The aim is to find the biaxial strain in the (0001) plane at which the mean nearest-neighbour distance of SiGe7C8 (P3m1) comes to 1.904 Å, within 0.001 Å. Calculations with rev-vdW-DF2 in Quantum ESPRESSO are used for this. The runs are restricted to the settings -1.6, -0.8, 0, +0.8 and +1.6 %. Intermediate values cannot be computed.

Starting at 0 %, the result is 1.891 Å. As stretching a crystal usually moves its atoms apart, and the present result is too low, the setting +0.8 % lies on the appropriate side. Its run gives 1.898 Å.

By a linear estimate from the last two runs, the target lies near +1.49 %. The closest available setting, +1.6 %, gives 1.905 Å. This agrees with the target of 1.904 Å within the tolerance. The search stops.